**The mean nearest-neighbour distance of GaSe (single layer) as a function of biaxial strain in its plane**

For GaSe (single layer), we seek the biaxial strain in its plane that brings the mean nearest-neighbour distance to 2.4552 Å, allowing a deviation of 0.0006 Å. The values come from GPAW 26.7.0 calculations with PBEsol+D3. Calculations are available at 0, +0.75, +1.5 and +2.25 % and at no other settings.

The search opens with a run at 0 %, which gives 2.4422 Å. The value so far is too low. Since stretching a crystal usually moves its atoms apart, the next setting is +1.5 %, which gives 2.4507 Å.

A linear estimate from the last two results puts the target near +2.29 %. The closest setting that can be used is +2.25 %, where the result is 2.4551 Å. Since this falls within the tolerance, the search is complete.